This search looks for the biaxial strain in the (111) plane that brings the minimum direct gap of Sc2Ge2O7 (Fd-3m) to 3.90 eV, to within 0.01 eV, using PBEsol in Quantum ESPRESSO 7.5. Because runs can only be performed at -1.6, -0.8, 0, +0.8 and +1.6 %, the question comes down to choosing among these settings.

The search begins at 0 %, where the result is 3.85 eV. Too low, then. With just one result there is no telling which way to turn, so the search tries +1.6 % next and obtains 3.77 eV. Fitting a straight line to the last two points puts the target near -1.00 %. At -0.8 %, the nearest setting available, the result is 3.88 eV. A linear estimate from the last two runs points to roughly -1.24 %, so the next run uses the nearest available setting, -1.6 %, and yields 3.90 eV. That is within the tolerance, so the search ends there, after four runs.